At which thickness of a film with (10-10) faces does the minimum direct gap of CdS (wurtzite) reach 1.519 eV, within 0.030 eV? We answer this with PBE calculations in SIESTA 5.4.2. Calculations are available only at 3.6, 7.2, 10.7 and 14.3 Å.

The run at 3.6 Å returns 2.207 eV.
The opening run at an extreme setting came out too high, which leaves settings on one side only. At 7.2 Å, the value is 1.792 eV.
Continuing beyond the last setting to 10.7 Å gives 1.625 eV.
Moving further in the same direction, to 14.3 Å, yields 1.524 eV.
This is within tolerance of the target, and no further runs are needed.